The search covers 12 crystals that contain indium and looks for an effective electron mass of 0.292 mₑ within 0.010 mₑ. Each candidate is calculated in turn with rSCAN in GPAW. All calculations use structures relaxed earlier with PBEsol.

The band gap of every candidate is known from earlier calculations and is listed below.

```
candidate          band gap (eV)
AlGaIn2S6 (P-6m2)          0.805
Al2GaInO6 (R3)             3.903
AlInO3 (P6_3/mmc)          2.995
LiInO2 (I4_1/amd)          2.537
Al4GaInN6 (Cm)             2.874
VInC2 (R3m)                0.705
InAlN2 (R3m)               1.243
Ga3In2N5 (C2)              1.123
Sc2GaInO6 (R3)             3.938
GaInS2 (Pmn2_1)            1.726
AlGaInAs3 (Imm2)           0.973
AlIn2N3 (P3m1)             0.691
```

Earlier results for crystals that contain indium indicate that those with a larger band gap mostly have a larger effective electron mass, and the search uses this. Run 1: Ga3In2N5, giving 0.111 mₑ. The result lies below the target, so the search moves to a larger band gap. LiInO2, at 2.537 eV, gives 0.306 mₑ. Next, with a smaller band gap: GaInS2 (1.726 eV), giving 0.290 mₑ. This is the crystal being looked for. The search ends after three runs.